## Biaxial strain in the (0001) plane as a handle on the density of TiNb2MoN4 (P-3m1)

The question here is which biaxial strain in the (0001) plane brings the density of TiNb2MoN4 (P-3m1) to 7.594 g/cm³, with a tolerance of 0.009 g/cm³. The runs were done with PET-OMat-S in UPET 0.3.1. Keep in mind that runs can be done only at -1.5, -1, -0.5 and 0 %.

Starting at -1 %, we get 7.705 g/cm³. So far the result is too high, and stretching a crystal usually lowers its density. That points to 0 % as the next setting. It gives 7.591 g/cm³. That is within the tolerance, which ends the search after two runs.